Screening films that contain cadmium by ionisation energy

We have 14 films that contain cadmium and want the one whose ionisation energy is 4.953 eV, give or take 0.060 eV. Using PBEsol in GPAW, we compute the ionisation energy candidate by candidate. For reference, these are the band gaps of the candidates from earlier calculations.

| candidate | crystal structure | film | band gap (eV) |
|---|---|---|---|
| MgZnCdO3(11-20) | P3m1 | 10.0 Å | 1.1 |
| ZrCdN2(10-10) | R-3m | 3.8 Å | 0.2 |
| CdTe(11-20) | wurtzite | 6.9 Å | 1.9 |
| SrCd2Sb2(11-20) | P-3m1 | 7.1 Å | 0.4 |
| MgCd2Te3(010) | Imm2 | 13.7 Å | 1.6 |
| ZnCd2S3(100) | C2 | 18.0 Å | 1.5 |
| CdGeAs2(110) | I-42d | 12.6 Å | 0.6 |
| ZnCdO2(11-20) | P3m1 | 10.1 Å | 0.6 |
| Cd5HgTe3Se3(010) | Cm | 20.0 Å | 0.6 |
| ZnCdSe2(010) | Cm | 6.2 Å | 1.9 |
| CdS(10-10) | NiAs type | 9.9 Å | 0.7 |
| ZnCd3Se3S(010) | Cm | 10.4 Å | 1.5 |
| ZnCd3Se2S2(010) | Cm | 4.1 Å | 2.4 |
| Cd2AsI(11-20) | R3m | 4.5 Å | 2.1 |

For films that contain cadmium, earlier results suggest a simple rule: a larger band gap mostly means a higher ionisation energy. We follow it here.

The first candidate, MgCd2Te3(010), comes out at 5.548 eV.

Since the result is above the target, we pick CdS(10-10), with a smaller band gap of 0.7 eV. Result: 5.715 eV.

This goes against the rule of thumb: CdS(10-10) takes us further from the target. The band gap is only part of the story, so we keep looking. Since the result is above the target, we pick ZrCdN2(10-10), with a smaller band gap of 0.2 eV. Result: 4.528 eV.

A linear estimate from the last two results points to a band gap of roughly 0.4 eV. The closest remaining candidate is SrCd2Sb2(11-20), at 0.4 eV, which gives 4.009 eV.

Contrary to the tendency, the result for SrCd2Sb2(11-20) moves away from the target. Other factors besides the band gap matter, and we go on. Since the result is below the target, we pick CdGeAs2(110), with a larger band gap of 0.6 eV. Result: 4.994 eV.

This crystal meets the target, and we stop after five runs.